We wish to identify which of 14 crystals that contain chlorine comes within 0.3 eV of a minimum direct gap of 8.1 eV. Each candidate is calculated separately in VASP with G0W0@PBE. The geometry of each crystal was fixed in advance by a relaxation with r2SCAN+D3(BJ). The table below gives the mean atomic mass of each candidate, which is known in advance.

| candidate | structure | mean atomic mass (u) |
|---|---|---|
| ZrTiCl8 | P2 | 42.27 |
| NbS2Cl2 | C2/m | 45.59 |
| LiCl | I4/mmm | 21.20 |
| CdCl2 | R-3m | 61.10 |
| MgCl2 | CdI2 type | 31.74 |
| BiTeCl | P6_3mc | 124.01 |
| Bi2S2ICl | Pmn2_1 | 107.40 |
| LiCl | zinc blende | 21.20 |
| ZrCl4 | P2/c | 46.60 |
| HfCl4 | P2/c | 64.06 |
| Hg2ICl | I4mm | 140.88 |
| LiCl | rock salt | 21.20 |
| TiCl4 | P2/c | 37.93 |
| LiCl | CsCl type | 21.20 |

For crystals that contain chlorine, earlier results suggest a simple rule: where the mean atomic mass is higher, the minimum direct gap is mostly smaller. We let this rule guide the search. The first candidate is LiCl (rock salt), with a calculated minimum direct gap of 9.2 eV. The result lies above the target. We therefore turn to TiCl4, which has a higher mean atomic mass of 37.93 u, and obtain 4.8 eV. We are below the target, so we look for a lower mean atomic mass. The choice falls on MgCl2, with 31.74 u, which gives 8.1 eV. With this result we have found the crystal we were looking for, and no further candidates need to be examined.